We want to find the pressure at which MgAlInO4 (R3m) has an effective hole mass of 2.471 mₑ, give or take 0.006 mₑ. To find it, we run PBEsol in VASP 6.6.1. Runs exist for 0, 1.5, 3, 4.5 and 6 GPa. Those are the only settings we can pick from.

At 0 GPa, the first calculation comes out at 2.540 mₑ.

So the opening run was at the edge of the range, and it gave too high a value. There is no room to go further out, which means every remaining candidate is on one side. We take 1.5 GPa next and get 2.507 mₑ.

A linear estimate from the last two points puts the target near 3.1 GPa. So we go to 3 GPa, the closest available setting, and get 2.474 mₑ.

That is within the tolerance, so the search ends here, after three runs.

To keep track, the table below lists every run so far in the order it was carried out.

| pressure (GPa) | hole mass (mₑ) |
|---|---|
| 0 | 2.540 |
| 1.5 | 2.507 |
| 3 | 2.474 |